Which of these 13 crystals that contain antimony has an effective hole mass of 0.56 mₑ, within 0.02 mₑ? The effective hole mass is calculated with rSCAN in VASP, one candidate at a time.

From earlier calculations, the candidates have the following values of minimum direct gap:

| candidate | minimum direct gap (eV) |
|---|---|
| Al4Bi2SbAs (P-42m) | 0.663 |
| Ag6SbPS6 (R3) | 1.866 |
| Al4SbAs3 (P-43m) | 1.061 |
| Al4SbAs2P (Pmm2) | 1.065 |
| Al3Sb2As (I-4m2) | 1.279 |
| Al2SbAs (P-4m2) | 1.030 |
| Ba2SbCl (R-3m) | 1.211 |
| Al2GaInSb4 (R3m) | 0.357 |
| AlGa2Sb3 (I-4m2) | 0.721 |
| Al2GaIn2Sb5 (Cm) | 0.714 |
| Na3Sb (P6_3/mmc) | 0.881 |
| AlGa2Sb3 (Imm2) | 0.816 |
| GaAlSb2 (P-4m2) | 0.841 |

The choice is guided by earlier results for crystals that contain antimony, where the effective hole mass is mostly larger when the minimum direct gap is larger.

We start with Al4SbAs3, which gives 0.23 mₑ.

The result is below the target, so the next candidate should have a larger minimum direct gap. Ag6SbPS6, with 1.866 eV, comes out at 0.57 mₑ.

This is the crystal the search was after, found after two runs.